The search covers 10 crystals that contain aluminium and seeks a shear modulus of 32 GPa, within 3 GPa. Each step is one PET-OMat-S calculation in UPET.

Earlier calculations give the formation energy of each candidate:

| candidate | structure | formation energy (eV/atom) |
|---|---|---|
| Mn2AlGa | Pmmm | -0.2283 |
| AlGa2In3As3P3 | P31m | -0.2736 |
| Ti2TaNbAl4Ru8 | I4/mmm | -0.7210 |
| Al4AsP3 | P-43m | -0.5870 |
| ZrAlN2 | P-3m1 | -1.1930 |
| AlIn7Sb2P6 | Pm | -0.1900 |
| AlGa2P3 | P3m1 | -0.4914 |
| Al2InAs3 | Cmc2_1 | -0.3940 |
| TiNbAl3Co3 | P-4m2 | -0.2841 |
| ScAlIn2N4 | R3m | -0.5815 |

In earlier results for crystals that contain aluminium, formation energies and shear moduli mostly move in opposite directions. A higher formation energy thus suggests a lower shear modulus.

The search starts with AlGa2P3, which gives 49 GPa.

To lower the result, the next crystal has a higher formation energy: Al2InAs3, -0.3940 eV/atom, giving 33 GPa.

This crystal meets the target 32 GPa, and the search ends.